Goal: pick, from 13 crystals of space group P-4m2, a crystal with a Fermi velocity of 3.814 ×10⁵ m/s within 0.100 ×10⁵ m/s. The Fermi velocity comes from LDA runs in GPAW, one candidate at a time. We relax all structures with PBEsol before these calculations.

The mean atomic mass is known beforehand for each candidate:

| candidate | mean atomic mass (u) |
|---|---|
| CuAsS2 | 50.65 |
| NbGe2Sn | 89.22 |
| BeSnS2 | 47.96 |
| GaInBi2 | 150.63 |
| CrCuTe2 | 92.69 |
| TaSnC2 | 80.92 |
| BeCuS2 | 34.17 |
| NbSnC2 | 58.91 |
| Ni2NCl | 41.71 |
| GaTlBi2 | 173.02 |
| Sn2NCl | 71.72 |
| CuAsSe2 | 74.10 |
| CuAsTe2 | 98.42 |

Earlier results for crystals of space group P-4m2 show that a higher mean atomic mass mostly goes with a higher Fermi velocity. This guides the choice of the next candidate.

The first calculation, for NbGe2Sn, returns a Fermi velocity of 3.518 ×10⁵ m/s.

Below target. Next comes CuAsTe2, with a higher mean atomic mass (98.42 u), and the result is 4.068 ×10⁵ m/s.

The linear estimate from the last two results points to a mean atomic mass near 94.17 u. We take CrCuTe2 (92.69 u), the nearest of those left, and get 3.824 ×10⁵ m/s.

That result matches the target within the tolerance, and this crystal is the one the search looks for.